Target band gap among crystals of space group Cmcm

Sought is a crystal among 10 crystals of space group Cmcm whose band gap is 4.8 eV (within 0.1 eV). Candidates are calculated one after the other with optB86b-vdW, using VASP. Prior to these calculations, the structures were relaxed with r2SCAN.

The candidates are listed with their known mean atomic mass.

| candidate | mean atomic mass (u) |
|---|---|
| CaRhO3 | 38 |
| VCo2SiGe | 54 |
| CaPtO3 | 57 |
| Al2O3 | 20 |
| RbHO | 34 |
| Sc3Co2Ge3 | 59 |
| TlAgTe | 147 |
| MnSO4 | 25 |
| V3GeN | 48 |
| HfTi2AlN | 63 |

Previous calculations on crystals of space group Cmcm mostly show a smaller band gap for those with a higher mean atomic mass. The search was guided accordingly.

A first calculation for TlAgTe yields 0.3 eV.

With the result below the target, V3GeN is calculated next, as its mean atomic mass of 48 u is lower. This yields 0.0 eV.

For V3GeN, the value moved away from the target, contrary to the rule of thumb. The mean atomic mass is therefore not the only factor, and the search goes on. Since the value is too low, a lower mean atomic mass is looked for. Al2O3 (20 u) is chosen and gives 4.8 eV.

Since the result lies within the tolerance of the target, the search among the crystals is ended here, after three runs.